Goal: a Young's modulus of 106.92 GPa for Si (diamond), within 0.90 GPa, by adjusting the share of Si replaced by Ge. Calculations: MACE-MPA-0, MACE 0.3.16. I have 0, 25, 62.5, 87.5 and 100 % to choose from when setting up runs, and nothing in between.

First run: 87.5 %, result 108.82 GPa. The value is above the target. To see which direction lowers it, I ran 100 % next and got 106.65 GPa. That is within the tolerance, so the search ends here.